Which of 12 crystals of space group P-4m2 has a density of 10.301 g/cm³, within 0.300 g/cm³? Candidates are calculated one after another with EAM in LAMMPS 22 Jul 2025.

The table lists the candidates with their known mean atomic masses.

```json
[
  {"candidate": "FePd3Pt4", "mean atomic mass (u)": 144},
  {"candidate": "AlFeCu3Pd3", "mean atomic mass (u)": 74},
  {"candidate": "W7Mo", "mean atomic mass (u)": 173},
  {"candidate": "Cu7Ag2Pt3", "mean atomic mass (u)": 104},
  {"candidate": "FeCo3Ni3Pd", "mean atomic mass (u)": 64},
  {"candidate": "Fe3Pd3Pt2", "mean atomic mass (u)": 110},
  {"candidate": "Fe2Co2Ni7Cu", "mean atomic mass (u)": 59},
  {"candidate": "Co2Ni3Cu3", "mean atomic mass (u)": 61},
  {"candidate": "Fe2Co3Pd3", "mean atomic mass (u)": 76},
  {"candidate": "Fe2Co3Pt3", "mean atomic mass (u)": 109},
  {"candidate": "Fe2Co3Ni3", "mean atomic mass (u)": 58},
  {"candidate": "AlPtMo6", "mean atomic mass (u)": 100}
]
```

Within crystals of space group P-4m2, earlier results link a higher mean atomic mass to a higher density in most cases, which guides the choice of candidates. The search opens with Fe2Co3Pt3, whose density comes out as 14.669 g/cm³. With the result too high, Co2Ni3Cu3 is chosen for its lower mean atomic mass of 61 u. It returns 8.922 g/cm³. A straight line through the last two results puts the target at a mean atomic mass of about 73 u. Of the remaining candidates, AlFeCu3Pd3 comes nearest (74 u) and gives 8.989 g/cm³. Since the result falls short of the target, AlPtMo6 follows, its mean atomic mass being higher at 100 u. The result is 10.201 g/cm³. This crystal matches the target of 10.301 g/cm³ and is the one that was looked for. The search ends after four runs.